## Setting the mean nearest-neighbour distance of Bi3Sb (R3m) by varying the biaxial strain in the (0001) plane

To find out at which biaxial strain in the (0001) plane the mean nearest-neighbour distance of Bi3Sb (R3m) equals 3.042 Å to within 0.001 Å, a series of PBEsol+D3(BJ) calculations was run in SIESTA 5.4.2. Only the settings 0, +0.5, +1 and +1.5 % were available for the runs.

At +1.5 %, the first calculation gives 3.054 Å.

Physics gives a clear hint here: stretching a crystal usually moves its atoms apart. With the value too high, the next setting to try was +0.5 %, and it produced 3.042 Å. As this falls within the allowed deviation from 3.042 Å, the search stopped here, having taken two runs in total.